## Searching for a wanted maximum atomic spin moment across films that contain nickel

The task is to pick, from 10 films that contain nickel, a crystal whose maximum atomic spin moment is 2.933 μB, give or take 0.100 μB. Each candidate is calculated in turn with r2SCAN, using the unnamed code. These calculations did not relax the structures themselves. The structures had already been relaxed with PBEsol.

For each candidate, the density of states near the Fermi level is already known from earlier calculations. The table that follows lists them.

```
candidate,crystal structure,film,DOS within 0.2 eV of the Fermi level (states/eV per atom)
MnCoNiPd(110),–,"8 Å, Co at the surface",0.604
FeCo2Ni2(100),C2/m,14.2 Å,0.913
Ni3Pd(110),Pmmm,8.3 Å,1.092
FeCo3Ni3Pd2(11-20),–,"8 Å, Fe at the surface",0.881
MnFe2Ni3B3(010),–,"8 Å, Mn at the surface",0.406
Fe3Co4Ni6Cu2(100),–,"11 Å, Cu at the surface",0.807
Fe3CoNiPd(010),Cm,5.4 Å,0.790
Ni4Cu2Pt3(001),–,"12 Å, Cu at the surface",0.952
Fe2Ni(100),C2/m,6.1 Å,0.773
Co3Ni3Pd2Pt(11-20),–,"8 Å, Pt at the surface",0.872
```

When we choose among the candidates, a pattern from earlier results helps. In films that contain nickel, those with a higher density of states near the Fermi level mostly have a smaller maximum atomic spin moment.

1. We start with Fe2Ni(100), whose maximum atomic spin moment comes out as 3.042 μB.
2. To bring the value down, a crystal with a higher density of states near the Fermi level is needed. Fe3CoNiPd(010), with a density of states near the Fermi level of 0.790 states/eV per atom, gives 3.197 μB.
3. Here the rule of thumb fails: Fe3CoNiPd(010) takes us away from the target. The density of states near the Fermi level is a useful guide, but not the only thing that counts. We go on to the next step. To bring the value down, a crystal with a higher density of states near the Fermi level is needed. Co3Ni3Pd2Pt(11-20), with a density of states near the Fermi level of 0.872 states/eV per atom, gives 2.168 μB.
4. A straight line through the last two results puts the target at a density of states near the Fermi level of about 0.811 states/eV per atom. Of the candidates left, Fe3Co4Ni6Cu2(100) comes nearest, with 0.807 states/eV per atom, and it gives 2.980 μB.

This falls within the tolerance, so the search is complete after four runs, and this crystal is our answer.